Effect of strain along [11-20] under uniaxial stress on the Fermi velocity of La (hcp)

Target: a Fermi velocity of 3.63 ×10⁵ m/s for La (hcp), within 0.01 ×10⁵ m/s. Setting varied: strain along [11-20] under uniaxial stress. Method: PBEsol in VASP 6.6.1. Only the settings -2.4, -1.2, 0, +1.2 and +2.4 % can be used here, so any value in between has to be judged from these runs.

Starting at 0 %, we obtain 3.59 ×10⁵ m/s. That is too low, and a single run does not tell us which way to move. A second run at +2.4 % gives 3.54 ×10⁵ m/s. Fitting a straight line to the last two runs gives about -1.9 %. The nearest available setting, -2.4 %, yields 3.69 ×10⁵ m/s. Between -2.4 % and 0 % the value crosses the target, so we run at -1.2 % and get 3.63 ×10⁵ m/s. That meets the target within the tolerance, which ends the search after four runs.